### FeS (P4/nmm): volume per atom as controlled by biaxial strain in the (001) plane

Using optB88-vdW in SIESTA, the biaxial strain in the (001) plane was adjusted from run to run to bring the volume per atom of FeS (P4/nmm) to 15.96 Å³, within 0.01 Å³. The available settings are limited to -1, -0.5, 0, +0.5 and +1 %.

The search begins at 0 %, which yields 16.08 Å³. The value so far is too high. Since stretching a crystal usually gives it more volume, the next run used −0.5 %, which gave 15.96 Å³. As this is close enough to the target of 15.96 Å³, no further runs were needed.